**Adjusting biaxial strain in the (0001) plane to reach a target Fermi velocity in Ag (P6_3/mmc)**

At which biaxial strain in the (0001) plane does Ag (P6_3/mmc) have a Fermi velocity of 14.06 ×10⁵ m/s, to within 0.02 ×10⁵ m/s? Calculations with PBEsol in VASP 6.6.1 are used to answer this. At present, the calculations can be carried out at -4.5, -3, -1.5 and 0 % only.

Starting at 0 %, the calculation gives 13.66 ×10⁵ m/s. Too low at the extreme setting means the remaining settings are all on one side. The next run uses -1.5 % and returns 13.82 ×10⁵ m/s. Since the value moved the right way but fell short, -3 % is tried next, with a result of 13.94 ×10⁵ m/s. The linear estimate through the last two points is about -4.5 %. At -4.5 %, the nearest setting available, the result is 14.06 ×10⁵ m/s. Here the result falls within the tolerance around the target 14.06 ×10⁵ m/s, and the search ends.